You vary the strain along [0001] under uniaxial stress for ScAl2In3N6 (P3m1) until its minimum direct gap comes to 0.530 eV within 0.020 eV. The calculations run in CP2K with LDA. You start from structures that were already relaxed with PBEsol. You can run the calculation only at 0, +1.5, +3 and +4.5 %.

You start at 0 % and obtain 0.842 eV. The first value is too high, and the setting behind it already lies at the edge of the range. The remaining candidates all lie on one side, and +1.5 % comes next. It yields 0.751 eV. From a linear estimate, the target lies at about +5.1 %. You run the nearest setting, +4.5 %, which gives 0.532 eV. That meets the target within the tolerance. The search ends here, after three runs.

For reference, the table below repeats each run from this section in the order in which it was performed.

```
strain (%)  minimum direct gap (eV)
0                             0.842
1.5                           0.751
4.5                           0.532
```